To find an elastic constant C44 of 87.30 GPa within 3.00 GPa among 15 crystals of space group Pm-3n, we calculated the candidates one at a time with PET-OMAD-S in UPET. The table below lists the mean nearest-neighbour distance of each candidate, as found in earlier calculations.

```
candidate  mean nearest-neighbour distance (Å)
Ta3Pt                                    2.641
V3Sn                                     2.521
V3Sb                                     2.507
GaRe3                                    2.503
Ta3Ge                                    2.632
AlW3                                     2.551
MgNb3                                    2.685
Cr3Si                                    2.299
AlMo3                                    2.532
Zr3Al                                    2.820
Mo3Ge                                    2.525
Nb3Sb                                    2.697
V3Pt                                     2.446
Nb3Pt                                    2.642
Nb3Au                                    2.664
```

For crystals of space group Pm-3n, earlier results point to a rule: a larger mean nearest-neighbour distance usually means a lower elastic constant C44. That guides the choice of candidates. We start with Zr3Al, which gives 27.94 GPa. That is too low, so next comes a crystal with a smaller mean nearest-neighbour distance: Ta3Ge, at 2.632 Å. It gives 63.40 GPa. Drawing a straight line through the last two points, the target should sit near a mean nearest-neighbour distance of 2.505 Å. GaRe3 is nearest among those left, with 2.503 Å, and comes out at 46.88 GPa. GaRe3 didn't behave as the rule of thumb suggests, and the result drifted from the target. Other factors besides the mean nearest-neighbour distance matter here, and we keep going. Since that is too low, we pick Cr3Si, whose mean nearest-neighbour distance is smaller at 2.299 Å. Its result is 144.31 GPa. A linear estimate from the last two results points to a mean nearest-neighbour distance of about 2.418 Å. The closest remaining candidate is V3Pt, at 2.446 Å, and it gives 86.09 GPa. That matches the target of 87.30 GPa, so the search ends here.